### Determination of the pressure at which AlInAsP (Pmm2) attains a specified lattice parameter c

This entry determines, by calculations with PBE in GPAW 26.7.0, the pressure that brings the lattice parameter c of AlInAsP (Pmm2) to 5.8106 Å within 0.0030 Å. Runs can be performed only at 0, 0.5, 1 and 2 GPa.

The search begins at 0 GPa, which gives 5.8400 Å. Given that pressure usually shortens the lattice parameters, a value that is too high points towards 0.5 GPa. The run at that setting gives 5.8244 Å.

A linear estimate from the last two results places the target near 0.94 GPa. The closest setting that can be used is 1 GPa, which yields 5.8094 Å. That result lies within the tolerance, and the search is complete.

The following table gives every run, in the sequence in which it was performed.

```
pressure (GPa)   c (Å)
0               5.8400
0.5             5.8244
1               5.8094
```